At which share of Se replaced by S does the Debye temperature of PbSe (rock salt) come to 204.1 K? We accept results within 1.0 K. The calculations use PBEsol in VASP 6.6.1. The runs are limited to 0, 25, 50, 75 and 100 %.

The first run is at 25 %. It gives 209.2 K. The result is too high. One run is not enough to show the direction. So we also run at 75 %, which gives 222.0 K. We draw a straight line through the last two results. It meets the target at about 5 %. So we run at 0 %, the closest available setting, and get 203.7 K. This result is within the tolerance. The search took three runs in total.